The task here is to pick out, from 13 films that contain antimony, one with a work function of 3.6 eV to within 0.1 eV. The work function is calculated one crystal after another, using PBEsol in the unnamed plane-wave code. From earlier calculations, the mean nearest-neighbour distance of each candidate is already known:

| candidate | crystal structure | film | mean nearest-neighbour distance (Å) |
|---|---|---|---|
| Ga5Bi3Sb2(110) | – | 11 Å, Sb at the surface | 2.6915 |
| Sb4Te3Se3(010) | C2/m | 6.2 Å | 2.7430 |
| PaSb2(100) | P4/nmm | 6.4 Å | 3.0145 |
| Bi2Sb2Te5S(010) | Cm | 6.4 Å | 2.7958 |
| MnSb(11-20) | – | 8 Å, Mn at the surface | 2.6507 |
| Cu3SbSe4(100) | I-42m | 8.4 Å | 2.3682 |
| HfTiCo2Sb2(11-20) | R3m | 6.3 Å | 2.4656 |
| YScSb(100) | P4/nmm | 10.7 Å | 3.0222 |
| Ti5AlSb2(101) | I4/mcm | 11.5 Å | 2.6970 |
| In2AuSb3(010) | Imm2 | 20.9 Å | 2.7155 |
| InBSbN(11-20) | R3m | 9.0 Å | 1.8356 |
| Ga2SbAs(11-20) | R3m | 6.2 Å | 2.4969 |
| Zr2Sb(100) | I4/mmm | 10.2 Å | 2.8906 |

Among films that contain antimony, a larger mean nearest-neighbour distance has mostly gone with a smaller work function in earlier results, so the search uses that as a guide.

The first run is for Ga5Bi3Sb2(110): 4.3 eV.

Too high. Going to a larger mean nearest-neighbour distance, I picked YScSb(100) (3.0222 Å), which gives 3.5 eV.

That matches the target of 3.6 eV, and the search is done after two runs.